The question is this. Which of 12 sheets that contain selenium has a minimum direct gap of 1.19 eV, within 0.03 eV? The minimum direct gap is calculated for one candidate at a time, with r2SCAN+rVV10 in VASP. We begin with known results. Earlier calculations provide the mean nearest-neighbour distance of each candidate, as listed below.

```
candidate	form	mean nearest-neighbour distance (Å)
ZrSeS	turned 180°, S over Se	2.608
InSbTeSe2	single layer	2.814
Sn2TeSe	single layer	2.792
SnSeS	5 layers	2.627
Pt2Se3S	2 layers	2.455
Sc2Ge2Se5	2 layers	2.709
PtSnSe4	single layer	2.551
PtSeS	turned 180°, Se over S	2.438
SiSeS	2 layers	2.371
Ge2Sb2Se5	single layer	2.787
WSe2	3 layers	2.529
GeBiSbSe4	single layer	2.786
```

For sheets that contain selenium, earlier results indicate that the mean nearest-neighbour distance and the minimum direct gap tend to move in opposite directions. This informs which candidate to try.

We begin with Sc2Ge2Se5. The result is 1.01 eV.

Too low. We move to a smaller mean nearest-neighbour distance and select SnSeS, with 2.627 Å. There the value is 0.89 eV.

Against expectation, SnSeS moved away from the target. The mean nearest-neighbour distance is a useful guide, but not a complete one. We proceed. Since we are below the target, we move to a smaller mean nearest-neighbour distance. Pt2Se3S, at 2.455 Å, gives 1.19 eV.

With this result the target is met. The search ends here.